### Search for a prescribed elastic constant C33 among crystals of space group P4/mmm that contain carbon

This search identifies, among 10 crystals of space group P4/mmm that contain carbon, a crystal whose elastic constant C33 equals 702.7 GPa within 10.0 GPa, calculating one candidate at a time (r2SCAN, the unnamed code). Previously calculated mean nearest-neighbour distances of the candidates are given below.

| candidate | mean nearest-neighbour distance (Å) |
|---|---|
| HfTa3C4 | 2.2361 |
| ZrVC2 | 2.2052 |
| ZrHfC2 | 2.3380 |
| HfTaNb2C4 | 2.2553 |
| HfTiAsC | 2.4016 |
| ZrHfSiC | 2.5162 |
| Ta2SiC | 2.4045 |
| Nb2SiC | 2.4146 |
| TiMoC2 | 2.1579 |
| V2SiC | 2.2638 |

Earlier results show that crystals of space group P4/mmm that contain carbon with a larger mean nearest-neighbour distance mostly have a lower elastic constant C33. The selection follows this trend.

For ZrVC2, the first candidate, the elastic constant C33 is 546.7 GPa. Since the value lies below the target, we turn to TiMoC2, whose mean nearest-neighbour distance is smaller at 2.1579 Å. It gives 696.2 GPa. This is the crystal sought, found after two runs.